Which of 10 crystals of space group Pnnm has a density of 7.1 g/cm³, to within 0.2 g/cm³? Calculations with SevenNet-0 in SevenNet, one candidate at a time, answer this.

The following table lists the candidates together with their mean atomic mass, known beforehand.

| candidate | mean atomic mass (u) |
|---|---|
| FeTe2 | 103.7 |
| RuAs2 | 83.6 |
| AlH3 | 7.5 |
| Ca3In2Sb4 | 93.0 |
| CrSb2 | 98.5 |
| Mg2AsO5 | 25.4 |
| FeSe2 | 71.3 |
| PtO2 | 75.7 |
| FeS2 | 40.0 |
| FeSb2 | 99.8 |

Previous results for crystals of space group Pnnm point to a trend: a higher mean atomic mass mostly comes with a higher density. The search follows this trend. For AlH3, the first candidate, the calculated density is 1.3 g/cm³. Since the value is too low, a crystal with a higher mean atomic mass comes next. That is PtO2, at 75.7 u, and it yields 11.1 g/cm³. The linear estimate from the last two results is a mean atomic mass of about 47.9 u. The closest remaining candidate is FeS2, at 40.0 u, which gives 4.9 g/cm³. The result is too low. Choosing a higher mean atomic mass, we take FeSe2, whose mean atomic mass is 71.3 u, and get 7.1 g/cm³. This is the crystal we were looking for, so the search ends here.